### Finding the share of La replaced by Y that gives LaAlO3 (cubic perovskite) a chosen density

We seek the share of La replaced by Y at which LaAlO3 (cubic perovskite) has a density of 6.2 g/cm³, to within 0.1 g/cm³, and we use PBE in VASP 6.6.1 to find it. The setting must come from the list 0, 25, 50, 75 and 100 %, as these are the only values at which a run is possible.

A first calculation at 75 % returns 5.6 g/cm³. The value falls short of the target, and one point alone gives no direction. We therefore run at 50 % and find 5.9 g/cm³.

From a linear estimate through the last two points, the target lies at about 25 %. At 25 %, the closest available setting, the calculation gives 6.2 g/cm³. Here the result reaches the target of 6.2 g/cm³ within the tolerance, and the search ends.

All runs from the preceding discussion appear in the table below in the order of their execution.

```
share replaced (%),density (g/cm³)
75,5.6
50,5.9
25,6.2
```